Calculations with LDA in CP2K are used to find out at which biaxial strain in the (0001) plane the volume per atom of ZnS (P6_3mc) equals 18.88 Å³, to within 0.03 Å³. Only the settings -0.75, 0, +0.75 and +1.5 % can be computed.

The first run, at 0 %, gives 18.71 Å³. Because stretching a crystal usually gives it more volume, and the value so far is too low, the workflow moves to +0.75 %. This run gives 18.90 Å³. This result is within the tolerance, so the search ends here.